Finding a target formation energy among crystals that contain aluminium

Which of 14 crystals that contain aluminium has a formation energy of -0.91 eV/atom, within 0.06 eV/atom? To find out, the formation energy is calculated with PBE in the unnamed code for one candidate at a time.

For each candidate, the volume per atom is already known from earlier calculations, and we list it below.

```
candidate           volume per atom (Å³)
ScAlB2N4 (P-42m)                     9.0
Mg2AlIn3S8 (R-3m)                   22.1
Al4AsPS3 (P-6m2)                    19.7
Al2In2BiSbP2 (Pm)                   28.6
Sc6Al3GaN10 (Amm2)                  10.6
Al5Mo (P6_322)                      15.5
ScAl2GaO6 (R3)                       9.8
AlGa2In3N6 (C2/m)                   11.2
AlGaIn3Sb3N2 (Cm)                   23.9
AlGa2Sb2As (P3m1)                   27.9
AlRuBi2O6 (I4/m)                    11.8
ScAlGa2N4 (Pm)                      12.2
Zn3Al5Au4 (P-42m)                   18.7
Y2AlSi2 (Immm)                      20.4
```

For crystals that contain aluminium, earlier results indicate that the formation energy is mostly higher where the volume per atom is larger. The choice of candidates follows this trend. For AlGa2Sb2As, the first candidate, the calculation yields -0.22 eV/atom. This is too high, so the next candidate should have a smaller volume per atom. We take Y2AlSi2, with a volume per atom of 20.4 Å³, and obtain -0.74 eV/atom. The linear estimate from the last two results is a volume per atom of about 17.9 Å³. Among the remaining crystals, Zn3Al5Au4, with 18.7 Å³, is nearest, and its value is -0.33 eV/atom. For Zn3Al5Au4 the value has moved the wrong way, although the volume per atom suggested otherwise. This is a reminder that the volume per atom is only a rough guide, and the search continues. We are above the target, so a crystal with a smaller volume per atom comes next. For ScAlGa2N4, with 12.2 Å³, the value is -0.92 eV/atom. This is close enough to the target of -0.91 eV/atom, so this is the crystal we set out to find.